Finding the biaxial strain in the (001) plane at which Ir2Si2Ge (I4/mmm) reaches a target volume per atom

The biaxial strain in the (001) plane is sought at which the volume per atom of Ir2Si2Ge (I4/mmm) reaches 16.184 Å³, within 0.020 Å³. This is answered by calculations with PBEsol in Quantum ESPRESSO. The runs are limited to 0, +0.75, +1.5 and +2.25 %.

At 0 %, a first value of 15.800 Å³ is obtained. +0.75 % is chosen next. The reason is that the current value is too low and stretching a crystal usually gives it more volume. The run at +0.75 % gives 15.933 Å³.

A straight line through the last two runs reaches the target at about +2.17 %. The nearest available setting is +2.25 %. It gives 16.184 Å³. The result is close enough to 16.184 Å³, and the search is complete.